We want the biaxial strain in the (001) plane at which HfTaPb2O6 (P4/mmm) has a mean nearest-neighbour distance of 2.1794 Å. A deviation of up to 0.0009 Å is acceptable. The calculations use PET-OMAD-S in UPET 0.3.1. Runs are available only at -1, -0.5, 0, +0.5 and +1 %.

At 0 %, the first run yields 2.1875 Å.

At this point the value is too high. A known fact helps here: stretching a crystal usually moves its atoms apart. It points the search toward -1 %. The value for -1 % is 2.1790 Å. The result is close enough to 2.1794 Å. The search is complete after two runs.